# Finding the thickness of a film with (100) faces that sets the ionisation energy of SiO2 (rutile)

We ask at which thickness of a film with (100) faces the ionisation energy of SiO2 (rutile) reaches 10.282 eV, within 0.020 eV. HSE06@PBE calculations in GPAW 26.7.0 answer this. The structures come from an earlier relaxation with PBE. Calculations are available only at 4.2, 8.5, 12.7 and 16.9 Å.

Run one uses 12.7 Å and gives 9.954 eV. The result is too low. To find the direction, we run at 8.5 Å and obtain 10.034 eV. The value moved the right way but not far enough. Going on to 4.2 Å gives 10.269 eV. This value is close enough to 10.282 eV. The search is complete after three runs.